### Biaxial strain in the (110) plane and the minimum direct gap of Zr2SiGeO8 (I-4m2)

This part of the data set records a search for the biaxial strain in the (110) plane that brings the minimum direct gap of Zr2SiGeO8 (I-4m2) to 4.610 eV, to within 0.010 eV, using calculations with PBEsol in the unnamed plane-wave code. The settings available for runs are -1, 0, +1 and +2 %, and each run uses exactly one of them.

A first calculation at 0 % returns 4.861 eV.

The result is too high, but one run cannot show which way the setting should change, so the next calculation is done at +1 %. It gives 4.737 eV.

From a straight line through the previous two points, the target should lie at about +2.0 %. The run at +2 %, the closest setting available, returns 4.608 eV.

This is within the tolerance of the target, so the search ended here after three runs.

The table below lists every run described above in the order in which it was carried out.

| strain (%) | minimum direct gap (eV) |
|---|---|
| 0 | 4.861 |
| 1 | 4.737 |
| 2 | 4.608 |